TaN (WC type): adjusting the pressure to match a given volume per atom

The task: find the pressure at which TaN (WC type) has a volume per atom of 10.68 Å³, give or take 0.02 Å³. Each trial is an r2SCAN calculation run in VASP 6.6.1. The available settings are limited to 0, 3, 6 and 12 GPa.

As a starting point we take 0 GPa, which gives 10.82 Å³. The value so far is too high. Since pressure lowers the volume per atom, the next setting should be 3 GPa. It gives 10.73 Å³. Using a linear estimate through the last two points gives about 4.7 GPa. The nearest setting is 6 GPa, and there the value is 10.64 Å³. The target of 10.68 Å³ lies between the results for 3 GPa and 6 GPa, which are neighbours among the available settings, but neither result is within the tolerance. The closest is 6 GPa, with 10.64 Å³. A straight line between the two results would reach the target at about 4.7 GPa.